A worked example: the mean nearest-neighbour distance of TaNb3C2N2 (Cm) as a function of the strain along [010] under uniaxial stress

The task: find the strain along [010] under uniaxial stress at which TaNb3C2N2 (Cm) has a mean nearest-neighbour distance of 2.0759 Å, give or take 0.0004 Å. Calculations with LDA, run in VASP, will answer it. For this question, the allowed settings are -2, -1, 0, +1 and +2 %. A run at any other setting is not possible.

The first calculation, at +2 %, gives 2.0819 Å. So far the value is too high. Since stretching a crystal usually moves its atoms apart, the next setting should lie on the side this points to, so we try +1 %. It gives 2.0800 Å. Next, we draw a straight line through the last two points. It meets the target near -1.2 %, so we run at -1 %, the closest setting, and get 2.0759 Å. Here the result matches the target of 2.0759 Å within the tolerance, and the search ends.

The table below lists every run described above, in the order in which it was made.

| strain (%) | mean nearest-neighbour distance (Å) |
|---|---|
| 2 | 2.0819 |
| 1 | 2.0800 |
| -1 | 2.0759 |